A search was made among 9 crystals of space group C2/m for a density of 1.85 g/cm³, within 0.20 g/cm³, with each candidate calculated in turn using PBE in VASP.

The candidates are listed below together with their mean atomic mass, which was known in advance.

| candidate | mean atomic mass (u) |
|---|---|
| Cr | 52 |
| Pd | 106 |
| Mg | 24 |
| Zr2B3 | 43 |
| K | 39 |
| TiAsS3 | 44 |
| Ti2TeS | 64 |
| Bi2Te3 | 160 |
| Ti4C3 | 33 |

Earlier results for crystals of space group C2/m showed that those with a higher mean atomic mass mostly had a higher density, and this guided the choice of candidates.

1. The first candidate was Ti4C3, whose density came out as 4.65 g/cm³.
2. As the value exceeded the target, the next candidate was Mg, whose mean atomic mass was lower at 24 u. The result was 1.75 g/cm³.

This crystal satisfied the requirement of 1.85 g/cm³, and the search closed after two runs.